**Pressure as a means to set the minimum direct gap of AuBr (I4_1/amd)**

This search seeks the pressure at which the minimum direct gap of AuBr (I4_1/amd) equals 1.076 eV within 0.040 eV, computed with PBE in GPAW. Calculations are available only at 0, 2, 4 and 6 GPa.

We begin at 0 GPa and obtain 1.984 eV. An end setting was tried first, and its result exceeded the target. Settings on one side are left, so 4 GPa is run next, yielding 1.345 eV. Linear estimation puts the target at about 5.7 GPa. The nearest setting available is 6 GPa, giving 1.086 eV. This meets the target of 1.076 eV within tolerance, ending the search after three runs.